Using PBEsol in Quantum ESPRESSO, we calculate the ionisation energy of 16 films that contain antimony one by one until one reaches 4.940 eV within 0.030 eV. Previous calculations supply the band gap for each candidate, listed here.

| candidate | crystal structure | film | band gap (eV) |
|---|---|---|---|
| In3Sb2P(11-20) | P3m1 | 8.9 Å | 0.85 |
| B10Sb2P3N5(11-20) | – | 7 Å, Sb at the surface | 0.36 |
| GaIn2SbAs2(11-20) | P3m1 | 4.3 Å | 1.33 |
| In5Sb3AsP(11-20) | R3m | 6.7 Å | 0.28 |
| Al4SbAs2P(11-20) | R3m | 10.2 Å | 0.39 |
| Ga4CdSb4S(11-20) | R3m | 4.3 Å | 1.17 |
| BiSbSe3(100) | Pnma | 5.8 Å | 0.86 |
| AlGaSbP(11-20) | P3m1 | 12.3 Å | 0.68 |
| AlInSbAs(11-20) | R3m | 8.7 Å | 0.90 |
| Ga2InSb2P(010) | Imm2 | 4.3 Å | 0.21 |
| GaAlSb2(11-20) | R3m | 8.7 Å | 0.60 |
| CdSb(001) | Pbca | 4.3 Å | 0.95 |
| Ga2InBiSb2(11-20) | P3m1 | 8.9 Å | 0.43 |
| Ga5SbAs2P2(100) | I-4m2 | 8.0 Å | 0.55 |
| Al2Ga3Sb2As3(11-20) | R3m | 4.1 Å | 1.47 |
| GaSb(11-20) | wurtzite | 8.6 Å | 0.90 |

Earlier work on films that contain antimony shows the ionisation energy mostly rising together with the band gap, so candidates with a larger band gap are expected to have a higher ionisation energy.

1. The first candidate is GaAlSb2(11-20), and its ionisation energy comes out as 4.720 eV.
2. The value falls short, so we move to AlInSbAs(11-20), with a larger band gap of 0.90 eV. It returns 4.958 eV.

This crystal is the one the search looks for, so it ends here.